Which of the crystals of space group R-3m reaches a wanted effective hole mass

Which of 9 crystals of space group R-3m has an effective hole mass of 0.15 mₑ, within 0.03 mₑ? I calculate the effective hole mass with rVV10 in the unnamed code, one candidate at a time. From earlier calculations, I already have the band gap for every candidate:

| candidate | band gap (eV) |
|---|---|
| Sc2SnTe4 | 0.4 |
| GeBiSbTe4 | 0.4 |
| MgSc2Se4 | 1.4 |
| InS | 0.3 |
| Tl2O | 0.4 |
| La2SeCl2F2 | 2.5 |
| PbAs2Te2S2 | 0.4 |
| GeSn3I8 | 1.6 |
| GeBi2Te4 | 0.5 |

I chose candidates with this in mind: among crystals of space group R-3m, earlier results show that the effective hole mass is mostly larger where the band gap is larger.

PbAs2Te2S2 comes first, and its effective hole mass is 0.22 mₑ. The result is too high. I move to a smaller band gap and try InS (0.3 eV), which gives 0.13 mₑ. It matches the target of 0.15 mₑ, so the search ends with this crystal.